Which biaxial strain in the (001) plane brings the effective electron mass of ZrHfSn2S8 (Pm) to 0.69 mₑ, within 0.01 mₑ, can be answered with r2SCAN+D3(BJ) calculations in the unnamed plane-wave code, and that is what was done here. The geometries used here come from an earlier relaxation with PBE+D3(BJ). Keep in mind that the available settings are limited to -2, -1, 0, +1 and +2 %.

The search begins at +2 %, which gives 0.86 mₑ.

The first run used the setting at the very end of the range, and its result was too high, so the search continued with the settings on the only side left, beginning with 0 %. It gave 0.77 mₑ.

From a straight line through the last two runs, the target should be met at around −1.8 %. The closest setting is −2 %, and it gives 0.69 mₑ.

This is close enough to the target of 0.69 mₑ, and the search ends after three runs.

Here is the full list of runs, in the same order as I went through them above.

| strain (%) | electron mass (mₑ) |
|---|---|
| 2 | 0.86 |
| 0 | 0.77 |
| −2 | 0.69 |